For GaAl3N4 (Pm-3m), the biaxial strain in the (001) plane that gives a mean nearest-neighbour distance of 2.005 Å within 0.002 Å is determined with MACE-MPA-0+D3(BJ), using MACE 0.3.16. The available settings are limited to 0, +0.75, +1.5 and +2.25 %.

A first run is made at +1.5 % and gives 2.017 Å.

A second run at +2.25 % is needed, because the first value is too high and one run gives no direction. It yields 2.005 Å. This lies within the tolerance of the target, and the search is stopped here.